This entry follows a search among 11 crystals that contain hafnium for a basal-plane product of resistivity and mean free path of 17.0 ×10⁻¹⁶ Ω m², to within 0.9 ×10⁻¹⁶ Ω m². Each candidate was calculated in turn with PBEsol in the unnamed plane-wave code.

Previous calculations already provide the volume per atom for all candidates. They are collected in the table.

| candidate | volume per atom (Å³) |
|---|---|
| Hf2TaC2N (P-3m1) | 11.52 |
| ZrHfCO (P3m1) | 12.12 |
| Zr2HfCN2 (I4/mmm) | 11.96 |
| ZrHfC2 (P4/mmm) | 12.47 |
| HfTiN2 (R3m) | 13.09 |
| HfPdRuSi2 (I-4m2) | 15.11 |
| HfVWC3 (P3m1) | 10.34 |
| Hf2Al (I4/mcm) | 19.78 |
| Hf2C (CdI2 type) | 16.07 |
| Hf2NbCN2 (P-3m1) | 11.37 |
| HfTiCN (R3m) | 10.75 |

The choice is guided by earlier results for crystals that contain hafnium. In these, crystals with a larger volume per atom mostly also have a larger basal-plane product of resistivity and mean free path.

A first calculation for HfVWC3 yields a basal-plane product of resistivity and mean free path of 9.9 ×10⁻¹⁶ Ω m². That is too low, so a crystal with a larger volume per atom comes next: HfTiN2, with a volume per atom of 13.09 Å³. It gives 12.9 ×10⁻¹⁶ Ω m². A linear estimate from the last two results points to a volume per atom near 16.85 Å³. The closest remaining candidate is Hf2C, at 16.07 Å³, which yields 11.6 ×10⁻¹⁶ Ω m². Here Hf2C moved the result away from the target, against expectation from the rule of thumb. The volume per atom alone does not settle it, and we go on. Since the value is too low, the next candidate should have a larger volume per atom. That is Hf2Al, at 19.78 Å³, and it yields 16.5 ×10⁻¹⁶ Ω m². That settles it. This crystal is the one looked for, after four runs in total.